Locating the biaxial strain in the (100) plane at which BeO (P4_2/mnm) attains a given band gap

The aim of this series is to determine at which biaxial strain in the (100) plane the band gap of BeO (P4_2/mnm) reaches 7.11 eV, within 0.02 eV. Calculations with PBEsol in Quantum ESPRESSO are used to answer this. Calculations can be carried out only at the following settings: 0, +1, +2 and +3 %.

The initial run was made at 0 % and produced 7.18 eV. The first run used the setting at one end of the range, and its value came out too high. That leaves only the settings on one side, so +2 % is tried next. It gives 6.91 eV. The target lies between the results at 0 % and +2 %, so the next run was made at +1 %, which lies between them. It gave 7.06 eV. The available settings do not permit a result within the tolerance. The results for 0 % and +1 %, which are adjacent, bracket the target of 7.11 eV without either falling inside the tolerance. The setting +1 % comes nearest, with 7.06 eV, and linear interpolation gives an estimate of about +0.6 % for the target.

A summary of every run described above follows, listed in the order in which the runs were completed.

| strain (%) | band gap (eV) |
|---|---|
| 0 | 7.18 |
| 2 | 6.91 |
| 1 | 7.06 |